**Finding the biaxial strain in the (001) plane at which AlSiGeO6 (P2) attains a chosen in-plane stress**

The aim here is to find at which biaxial strain in the (001) plane the in-plane stress of AlSiGeO6 (P2) comes to 0.724 GPa, within 0.100 GPa. I answer this with PET-OMAD-S calculations in UPET. Calculations can be carried out only at the following settings: -1.6, -0.8, +0.8 and +1.6 %.

The initial calculation at +1.6 % resulted in 1.527 GPa. Given that more stretching needs more tensile stress, and that the value so far was too high, the appropriate next setting was −0.8 %. At this setting I found −0.663 GPa. From a linear estimate through the last two points, the target should lie at roughly +0.72 %. I chose +0.8 % as the nearest available setting, which gave 0.702 GPa. With this value inside the tolerance, I stopped the search after three runs in total.

The complete sequence of runs described above is listed in the following table.

| strain (%) | in-plane stress (GPa) |
|---|---|
| 1.6 | 1.527 |
| −0.8 | −0.663 |
| 0.8 | 0.702 |